**Target strain normal to the plane for Co2RhRu (Cm), varying the biaxial strain in the (010) plane**

Goal: find the biaxial strain in the (010) plane at which the strain normal to the plane of Co2RhRu (Cm) reaches −1.515 %, within 0.200 %. Calculations with PBE in VASP answer this. Runs are possible only at -2, -1, +1 and +2 %.

First run at −1 % gives 0.841 %. Current result too high, and a crystal that is stretched in a plane usually gets thinner across it, so the search moves to +2 %. Result: −1.385 %. Close enough to −1.515 %, and the search stops here.